Among 12 crystals that contain oxygen, one with a density of states near the Fermi level of 0.49 states/eV per atom, within 0.03 states/eV per atom, was sought. The density of states near the Fermi level was calculated for one candidate at a time with VASP at the r2SCAN+SOC level. The crystal structures had been relaxed beforehand with PBEsol.

Known values of the mean atomic mass for the candidates are listed as follows.

```
candidate                  mean atomic mass (u)
BaMoO3 (cubic perovskite)                  56.3
TlCuO2 (P6_3/mmc)                          75.0
Pr2TeO2 (P-3m1)                            88.3
SrMoO3 (cubic perovskite)                  46.3
VSiO2 (R-3m)                               27.8
Pr2SeO2 (P-3m1)                            78.6
VCuO2 (P6_3/mmc)                           36.6
VPbO2 (R-3m)                               72.5
Pr2SO2 (P-3m1)                             69.2
VSnO2 (R-3m)                               50.4
Gd2CuO4 (I4/mmm)                           63.1
CeCu2BiSe2O2 (P4mm)                        83.3
```

Since, for crystals that contain oxygen, a higher mean atomic mass has mostly been accompanied by a higher density of states near the Fermi level in earlier results, candidates are chosen with this in view.

The first candidate was VSnO2, for which a density of states near the Fermi level of 0.41 states/eV per atom was obtained. The value falls short of the target. Accordingly, BaMoO3, whose mean atomic mass is higher at 56.3 u, was calculated next and yielded 0.37 states/eV per atom. Against expectation, the value for BaMoO3 lies further from the target. Evidently the mean atomic mass does not determine the outcome alone. The search was continued. A result below the target was obtained, so Gd2CuO4 was selected, having a higher mean atomic mass of 63.1 u. The calculation gave 0.10 states/eV per atom. For Gd2CuO4, the deviation from the target increased, in contradiction to the rule of thumb. Factors other than the mean atomic mass must contribute, and further candidates were considered. Since the last result was too low, a candidate with a higher mean atomic mass was taken. For CeCu2BiSe2O2 (83.3 u), 0.71 states/eV per atom was obtained. A linear estimate from the last two results indicated a mean atomic mass of about 76.0 u. The nearest remaining candidate, TlCuO2 (75.0 u), yielded 0.50 states/eV per atom. This crystal meets the tolerance and is recorded as the result of the search, which required five runs.